**Searching among crystals of the CsCl type for a given transverse speed of sound**

Which of 10 crystals of the CsCl type has a transverse speed of sound of 1.37 km/s, within 0.09 km/s? To answer this, we calculate the transverse speed of sound of one candidate after another with MACE-MPA-0 in MACE. Earlier calculations provide the mean nearest-neighbour distance for every candidate. These values are collected below.

| candidate | mean nearest-neighbour distance (Å) |
|---|---|
| MgPd | 2.753 |
| AlPd | 2.652 |
| AlRh | 2.599 |
| YRh | 2.979 |
| TiMo | 2.742 |
| AlFe | 2.475 |
| LiPb | 3.096 |
| HfCo | 2.726 |
| CoSi | 2.382 |
| HfOs | 2.818 |

Earlier results for crystals of the CsCl type show that those with a larger mean nearest-neighbour distance mostly have a lower transverse speed of sound. This guides the choice of the next candidate.

1. Starting with HfOs, we obtain 2.55 km/s.
2. Since the value is too high, the next candidate should have a larger mean nearest-neighbour distance. We choose LiPb (3.096 Å), which gives 1.37 km/s.

This meets the requirement, and the search is complete after two runs.